Which pressure gives NaBr (rock salt) an electronic permittivity of 3.064, to a tolerance of 0.010? Runs with PBE in VASP 6.6.1 settle the question. Runs can be performed only at 0, 2, 4, 6 and 8 GPa.

The initial run is made at 0 GPa and gives 2.835. The search began at the end of the range. That first value was too low. So the remaining settings all lie on one side. Next comes 4 GPa, which gives 2.998. A straight line through the last two runs reaches the target at about 5.6 GPa. The nearest available setting, 6 GPa, gives 3.057. That result lies within the tolerance, and the search is complete.